Finding the share of W replaced by Mo that gives WO2 (P6_3/mmc) a chosen lattice parameter a

Goal: a lattice parameter a of 2.7976 Å for WO2 (P6_3/mmc), within 0.0006 Å, by choosing the share of W replaced by Mo. Method: PET-OMAD-S+D3(BJ), run in UPET. Only the settings 0, 25, 50, 75 and 100 % are open to us.

The starting point is 25 %. There the value is 2.7962 Å.
We are below the target. To learn the direction, a second run is needed. At 50 % it gives 2.7930 Å.
The last step went the wrong way. So the next run is at 0 %, on the other side. It gives 2.7993 Å.
Consider the neighbours 0 % and 25 %. One result lies below 2.7976 Å, the other above. Both lie outside the tolerance. The closer of the two is 25 %, at 2.7962 Å. Drawing a straight line between them gives about 14 % for the target.